Among 10 crystals that contain iron, one with a mean nearest-neighbour distance of 2.37 Å to within 0.01 Å is sought. Each candidate in turn is calculated with PBE+D3(BJ) in GPAW 26.7.0.

The following table gives the known mean atomic mass of every candidate.

```
candidate           mean atomic mass (u)
NbFeAs2Cl2 (P-6m2)                 61.58
FeSe2 (CdI2 type)                  71.26
FeTe (P4/nmm)                      91.72
TaFeP2Cl2 (P-6m2)                  61.61
TaFeP2I2 (P-6m2)                   92.09
Fe4Te3Se (P4mm)                    85.64
NbFeS4 (P-6m2)                     46.17
Fe2AsI (P4mm)                      78.38
TaFeP2Br2 (P-6m2)                  76.43
FeSe2 (Pa-3)                       71.26
```

Earlier results for crystals that contain iron show that those with a higher mean atomic mass mostly have a larger mean nearest-neighbour distance. This relation guides the choice among the candidates.

The first candidate is TaFeP2Br2, whose mean nearest-neighbour distance comes out as 2.46 Å. Since the value is too high, NbFeAs2Cl2 is chosen next for its lower mean atomic mass of 61.58 u. It yields 2.46 Å. The value exceeds the target, so the search moves to a lower mean atomic mass, taking NbFeS4 (46.17 u). Its result is 2.37 Å. With this result the search is complete after three runs, and this crystal is the one sought.